### Finding the pressure that gives Na2La2SbCl5 (I4/mmm) its target band gap

At which pressure does the band gap of Na2La2SbCl5 (I4/mmm) hit 0.718 eV, within 0.020 eV? We find out by running TASK calculations in VASP. The geometries were taken as relaxed with r2SCAN+D3(BJ), a different method from the one used for these results. For this study, runs are limited to 0, 0.5, 1 and 2 GPa, with nothing in between.

First up is 0 GPa, giving 0.885 eV. Run one was already at the end of the range, and the value was too high. That leaves one direction to go, so the next run used 1 GPa. Result: 0.710 eV. Good enough: it is inside the tolerance band around 0.718 eV, so no further runs are needed. An interpolation between the runs gives about 0.954 GPa as the setting for exactly 0.718 eV.